# Solution: choosing one of the crystals that contain nickel by its longitudinal speed of sound

Question: which of these 10 crystals that contain nickel reaches a longitudinal speed of sound of 7.13 km/s, within 0.10 km/s? I answer it by calculating candidates one by one with MACE-MPA-0 in MACE.

I start from the mean nearest-neighbour distances found in earlier calculations, listed here for each candidate.

```
candidate,structure,mean nearest-neighbour distance (Å)
In2Ni3Ag,P-6m2,2.61
CoNiMoSi6,I4mm,2.34
NiPtRu2,P4mm,2.63
Co2NiPdSi8,C2/m,2.33
Mn2Fe3Ni3Pt4,Amm2,2.62
FeNiSi2,Pmn2_1,2.27
NiPtSi,P3m1,2.35
CoNiPtRu,Pmmm,2.61
NiPtSiGe,Pm,2.38
Ni4Si3Ge,Pm,2.30
```

I choose using a trend from earlier results for crystals that contain nickel: where the mean nearest-neighbour distance is larger, the longitudinal speed of sound is mostly lower.

The first candidate is NiPtSi. Its longitudinal speed of sound is 4.47 km/s. The value is too low, so the next candidate is FeNiSi2, with a smaller mean nearest-neighbour distance of 2.27 Å. It yields 7.19 km/s. The result is within the tolerance, so this is the crystal I wanted.